The question is which strain along [001] under uniaxial stress gives MgS (rock salt) a mean nearest-neighbour distance of 2.6231 Å, allowing a deviation of 0.0020 Å. I answer it with GPAW, at the RPBE level. Calculations can be done at -1.5, -1, -0.5 and 0 % and at no other settings.

The first run, at 0 %, gives 2.6363 Å. So far the result is too high. It is known that stretching a crystal usually moves its atoms apart. This points me to −1 %, and that run gives 2.6098 Å. From the last two runs, a straight line points to about −0.50 %. At −0.5 %, the nearest available setting, the result is 2.6230 Å. This meets the target of 2.6231 Å within the tolerance, so no further run is needed.